Choice of the pressure for a given shortest interatomic distance of Sn4Pd (Ccce)

This section finds the pressure that gives Sn4Pd (Ccce) a shortest interatomic distance of 2.770 Å. The tolerance is 0.002 Å. PBEsol calculations in the unnamed plane-wave code are used. The choice of setting is limited to -2, -1, 0, 0.3, 0.7, 1.5, 3, 5, 7.5 and 10 GPa.

The first run, at -1 GPa, gives 2.790 Å. The value so far is too high. Since pressure usually brings the atoms closer together, the next setting is 1.5 GPa. It gives 2.762 Å. A linear estimate from the last two runs puts the target near 0.79 GPa. We run at 0.7 GPa, the closest setting, and get 2.771 Å. The value 2.771 Å at 0.7 GPa meets the target of 2.770 Å. This took three runs.